# Finding the pressure that gives La2TeS2 (I4/mmm) a chosen mean nearest-neighbour distance

We want to know at which pressure the mean nearest-neighbour distance of La2TeS2 (I4/mmm) comes to 2.960 Å, allowing a deviation of 0.004 Å. Calculations with PET-OMat-S in UPET give the answer. Keep in mind that the settings are fixed in advance. Only 0, 2, 4 and 6 GPa can be used.

A first calculation at 0 GPa yields 2.997 Å. At this point the value is too high. It is known that pressure usually brings the atoms closer together, so the search moves to 4 GPa. The result there is 2.932 Å. If we draw a straight line through the last two results, it meets the target at roughly 2.3 GPa. We use the closest setting, 2 GPa, and obtain 2.961 Å. That is close enough to 2.960 Å, and no further runs are needed.